Control of the density of GeSn (zinc blende) through the biaxial strain in the (110) plane

We sought the biaxial strain in the (110) plane at which the density of GeSn (zinc blende) reaches 5.620 g/cm³, within 0.010 g/cm³. The density was calculated with r2SCAN in VASP. Only -2.25, -1.5, -0.75 and 0 % are available as settings for the runs.

Starting at 0 %, we obtain 5.524 g/cm³.

The current result is too low. Because stretching a crystal usually lowers its density, the search moved to -1.5 %, which gave 5.646 g/cm³.

Between -1.5 % and 0 % the result crosses the target, so the next setting is -0.75 %. It gives 5.586 g/cm³.

Neither -1.5 % nor -0.75 % gives a result within the tolerance, although the two settings are neighbours and the target of 5.620 g/cm³ lies between their results. The best result is 5.646 g/cm³, for -1.5 %. A straight line through both results reaches the target at roughly -1.18 %.